The search covers 9 crystals that contain sulfur and seeks a mean nearest-neighbour distance of 2.619 Å, within 0.009 Å. The mean nearest-neighbour distance of each candidate is calculated separately with PET-OMat-S+D3(BJ) in UPET. Each candidate's mean atomic mass is known in advance and appears in the following table.

| candidate | mean atomic mass (u) |
|---|---|
| ZnCd2S3 (Cmc2_1) | 64 |
| YAgTeS (Pmm2) | 89 |
| WSeS (P3m1) | 98 |
| Ga8Se5S3 (Pm) | 66 |
| Sn2SeS3 (P2_1/m) | 69 |
| Zn5TeSeS3 (P1) | 63 |
| Hf2TiS6 (C2/m) | 66 |
| Al8Se5S3 (P3m1) | 44 |
| InAgTeS (I2_12_12_1) | 96 |

For crystals that contain sulfur, earlier results indicate that the mean atomic mass and the mean nearest-neighbour distance mostly rise together: a higher mean atomic mass tends to accompany a larger mean nearest-neighbour distance. The choice of candidates follows this.

The calculation for Al8Se5S3, taken first, yields 2.402 Å. The result lies below the target. The search therefore moves to Sn2SeS3, whose mean atomic mass is higher at 69 u, and obtains 2.606 Å. Too low a value calls for a higher mean atomic mass, so YAgTeS (89 u) follows. It gives 2.660 Å. Taken together with the rule that guided the search, the results so far place the mean atomic mass of the wanted crystal between 69 u and 89 u. None of the untried candidates has a mean atomic mass in that interval, so the search ends here after three runs. The closest result was that of Sn2SeS3, at 2.606 Å.